**Finding the share of Y replaced by Sc that gives YPtSb (half-Heusler) a chosen longitudinal speed of sound**

The share of Y replaced by Sc is varied until the longitudinal speed of sound of YPtSb (half-Heusler) comes to 4.334 km/s, within 0.010 km/s. The runs use PBEsol in VASP 6.6.1. A run can be set up at 0, 25, 50, 75 and 100 %, but not at any other setting.

Starting at 75 %, the calculation gives 4.556 km/s.

The value is too high. With only one run the direction is unknown, so the next run is at 100 %. It gives 4.627 km/s.

That step moved away from the target. So the next run goes the other way, to 50 %. It gives 4.474 km/s.

A straight line through the last two points crosses the target at about 4 %. Of the available settings, 0 % is nearest. It gives 4.331 km/s.

That lies within the tolerance around the target of 4.334 km/s. The search stops here.